**Finding the biaxial strain in the (0001) plane that gives MoTeSe (R3m) the wanted in-plane stress**

This search looks for the biaxial strain in the (0001) plane at which the in-plane stress of MoTeSe (R3m) hits -4.869 GPa to within 0.400 GPa, using optB86b-vdW as implemented in VASP. Only -2.4, -1.2, +1.2 and +2.4 % are available as settings for a run.

Starting point: +2.4 %, which gives 3.896 GPa. The current result is too high. It helps to recall that more stretching needs more tensile stress. Following that, we moved to +1.2 %, with a result of 2.024 GPa.

A linear estimate from the last two runs points to about -3.2 %. We run at the closest available setting, -2.4 %, and get -4.625 GPa. That is close enough to -4.869 GPa to count, so the search ends after three runs.